Among 11 crystals that contain tin, one with a band gap of 3.31 eV is wanted. Results within 0.10 eV count as a match. The band gap comes from WC calculations in Quantum ESPRESSO 7.5, done for one candidate after another. These calculations start from structures that had already been relaxed with PBEsol.

The mean atomic mass does not need to be calculated. The table lists it for every candidate.

```
candidate            mean atomic mass (u)
Cu4Hg2GeSnS8 (Amm2)                 68.95
SnSiO4 (C2)                         35.13
YZnSn (Ima2)                        91.00
Al2GeSnO6 (R3)                      34.13
HfSnO4 (P2_1/c)                     60.20
HgSnSe (P4/nmm)                    132.76
Si3SnO8 (P3m1)                      27.58
HfSnPb2O6 (Pmm2)                    80.76
CdSn2TeSe2 (C2)                    105.90
In5Cu3Sn3Sb (Amm2)                 103.55
Na2WSnO6 (R-3)                      44.45
```

Among crystals that contain tin, a higher mean atomic mass mostly goes with a smaller band gap. This is known from earlier results. It helps us choose the next candidate.

I started with HgSnSe. The calculation gives 0.00 eV.

The value lies below the target. A crystal with a lower mean atomic mass is therefore next. This is Na2WSnO6, at 44.45 u. The result is 2.86 eV.

A straight line through the last two results puts the target at a mean atomic mass of about 30.56 u. Of the remaining candidates, Si3SnO8 comes nearest, with 27.58 u. It gives 3.26 eV.

This crystal meets the target. No further candidates need to be checked.